Our goal here: a mean nearest-neighbour distance of 2.5387 Å for Cd5Se2S3 (R3m), within 0.0020 Å, by choosing the right biaxial strain in the (11-20) plane. All runs are done with Stillinger-Weber in LAMMPS. The available settings are -1.5, -1, -0.5 and 0 %. Nothing in between can be computed.

We start at -1 % and get 2.5256 Å. It helps to remember that stretching a crystal usually moves its atoms apart. Our value is too low, so 0 % is the next setting on the right side, and it gives 2.5432 Å. The runs at -1 % and 0 % bracket the target. We go to -0.5 %, between them, and get 2.5343 Å. Here the search runs out of settings. 2.5387 Å lies between what -0.5 % and 0 % give, but both results are outside the tolerance. The nearer one comes from -0.5 %, with 2.5343 Å. A straight line between the two results suggests about -0.25 % as the setting that would reach the target.

The table below lists every run described above, in the order in which it was made.

```
strain (%),mean nearest-neighbour distance (Å)
-1,2.5256
0,2.5432
-0.5,2.5343
```